# Searching crystals of space group Cm for a given minimum optical phonon frequency

The question here is which of 9 crystals of space group Cm has a minimum optical phonon frequency of 77 cm⁻¹, within 1 cm⁻¹. We calculate the minimum optical phonon frequency one candidate at a time with Stillinger-Weber in LAMMPS.

To guide the choice we have the mean atomic mass for all candidates, as listed here.

| candidate | mean atomic mass (u) |
|---|---|
| Zn3Cd5Te8 | 111 |
| Hg6TeSe2S3 | 132 |
| ZnCd3Se4 | 90 |
| Zn5Te3Se2 | 87 |
| Cd4HgSe5 | 105 |
| ZnCdHgTe3 | 127 |
| Zn3HgTe2SeS | 95 |
| Zn4Hg4Se3S5 | 91 |
| Zn3Cd3Te5Se | 104 |

For crystals of space group Cm, earlier results suggest that a higher mean atomic mass mostly goes with a lower minimum optical phonon frequency. That tells us which candidate to try.

1. We start with Hg6TeSe2S3, and its minimum optical phonon frequency comes out as 42 cm⁻¹.
2. With the value below the target, Zn3HgTe2SeS is tried next for its lower mean atomic mass of 95 u. The result is 77 cm⁻¹.

That matches the target of 77 cm⁻¹, and we can stop after two runs.